On the biaxial strain in the (11-20) plane required for a given mean nearest-neighbour distance of AlCuO2 (P6_3/mmc)

The question considered here is which biaxial strain in the (11-20) plane gives AlCuO2 (P6_3/mmc) a mean nearest-neighbour distance of 1.8466 Å, to within 0.0030 Å. It is answered with PBEsol calculations carried out in VASP 6.6.1. The set of settings at which calculations were possible is limited to -3.6, -2.4, -1.2 and 0 %.

The starting point is 0 %, for which the calculation returns 1.8688 Å.

The search has so far produced a value that is too high. As stretching a crystal usually moves its atoms apart, the next run is made at −1.2 %, which returns 1.8474 Å. Since this agrees with the target of 1.8466 Å to within the tolerance, the search concludes after two runs.